### SiSn (I-4m2): pressure needed for a given density

Looking for the pressure that gives SiSn (I-4m2) a density of 6.01 g/cm³ (within 0.02 g/cm³). Using PBEsol in the unnamed plane-wave code. We can compute at 0, 1.5, 3 and 6 GPa and at no other settings.

First run at 0 GPa: 5.79 g/cm³. The result is too low. From physics, pressure raises the density. So the search goes to 1.5 GPa. It gives 5.90 g/cm³.

From a straight line through the last two results: about 3.0 GPa. Nearest setting, 3 GPa, gives 6.01 g/cm³. This is within the tolerance of the target. The search ends.

Full list of runs, in sequence:

| pressure (GPa) | density (g/cm³) |
|---|---|
| 0 | 5.79 |
| 1.5 | 5.90 |
| 3 | 6.01 |